This page tracks a search among 12 crystals that contain scandium. The goal is a Young's modulus of 283.40 GPa, give or take 9.00 GPa. Candidates are calculated one by one with PET-OMat-S in UPET. Earlier calculations give the volume per atom of each candidate. The table below lists them.

| candidate | structure | volume per atom (Å³) |
|---|---|---|
| Sc2V2CuPt | P4/mmm | 16.74 |
| Sc2GaInN4 | Cmmm | 11.56 |
| ScNbGe2 | Pmn2_1 | 17.96 |
| Sc5VN6 | P-3m1 | 11.00 |
| Sc2CrFeO6 | R3 | 11.12 |
| Y2Sc3In3N8 | Pm | 12.93 |
| Sc4AlInOs2 | Pmmm | 18.93 |
| YScAlN3 | Cm | 11.83 |
| Sc2Hf2CuAg3 | I4mm | 19.38 |
| Sc2AlRu | P4/mmm | 17.85 |
| Sc4GaInN6 | Pmmm | 11.53 |
| Sc3Al2InN6 | C2 | 10.78 |

For crystals that contain scandium, earlier results link volume per atom and Young's modulus. As the volume per atom rises, the Young's modulus usually falls. The choice follows that link. Candidate 1 is YScAlN3. It gives 257.52 GPa. The result is below the target. The next candidate should have a smaller volume per atom. We take Sc5VN6, whose volume per atom is 11.00 Å³, and get 372.71 GPa. The last two results suggest, by a straight line, a volume per atom of about 11.64 Å³. Among those left, Sc2GaInN4 is nearest with 11.56 Å³. It yields 286.52 GPa. The result is close enough to the target. So this crystal is the one we wanted.